Searching crystals of space group P4/mmm for a chosen bulk modulus

In this example, the question is which of 9 crystals of space group P4/mmm has a bulk modulus of 188.7 GPa, within 6.0 GPa. We calculate the bulk modulus for one candidate at a time, using PW91 in VASP.

Earlier calculations give the mean nearest-neighbour distance of each candidate, listed in the table below.

<table>
<tr><th>candidate</th><th>mean nearest-neighbour distance (Å)</th></tr>
<tr><td>Mg2AsH</td><td>2.2917</td></tr>
<tr><td>NaBi</td><td>3.4472</td></tr>
<tr><td>SnPbTe2</td><td>3.2448</td></tr>
<tr><td>LiBi</td><td>3.1888</td></tr>
<tr><td>Nb3W</td><td>2.8415</td></tr>
<tr><td>ScInN2</td><td>2.3009</td></tr>
<tr><td>AuPt</td><td>2.8461</td></tr>
<tr><td>PbSnS2</td><td>2.9597</td></tr>
<tr><td>SnPbSe2</td><td>3.0680</td></tr>
</table>

Here a trend helps: among crystals of space group P4/mmm, a larger mean nearest-neighbour distance mostly goes with a lower bulk modulus, according to earlier results. This guides which candidate to try next. Starting with Nb3W, the calculation yields 201.3 GPa. The value lies above the target. A crystal with a larger mean nearest-neighbour distance is therefore next: PbSnS2, whose mean nearest-neighbour distance is 2.9597 Å. It gives 55.8 GPa. From the last two results, a linear estimate points to a mean nearest-neighbour distance of roughly 2.8517 Å. We try AuPt, whose mean nearest-neighbour distance of 2.8461 Å is nearest, and obtain 188.0 GPa. This crystal matches the target, which ends the search after three runs.